Which of 9 crystals of four elements has an effective hole mass of 0.45 mₑ, within 0.02 mₑ? We calculate the effective hole mass with LDA in the unnamed plane-wave code, one candidate at a time.

The table below lists the minimum direct gap of every candidate, taken from earlier calculations.

| candidate | structure | minimum direct gap (eV) |
|---|---|---|
| Cs2ZnPbBr6 | Pmm2 | 1.90 |
| MgZn3Hg2Se6 | P31m | 0.48 |
| SrTiSeO2 | Pmm2 | 1.09 |
| YSc2Al2N5 | Imm2 | 0.80 |
| Zn3BeCd4S8 | Pm | 1.48 |
| Zn3BeCd4Se8 | Pm | 0.81 |
| BaHfTi2O7 | Imma | 2.57 |
| Zn3BeCd4Te8 | Pm | 0.94 |
| LaLuNb2O8 | C2 | 3.67 |

Earlier results for crystals of four elements guide the search. In these crystals, the effective hole mass is mostly larger when the minimum direct gap is larger.

1. We begin with LaLuNb2O8 and obtain 1.78 mₑ.
2. Since the value is too high, we choose Zn3BeCd4Te8, with a smaller minimum direct gap of 0.94 eV. The calculation gives 0.22 mₑ.
3. A straight line through the last two results puts the target at a minimum direct gap of about 1.34 eV. Among the crystals left, Zn3BeCd4S8 comes nearest with 1.48 eV, and it gives 0.44 mₑ.

The crystal thus fulfils the condition, and the search ends after three runs.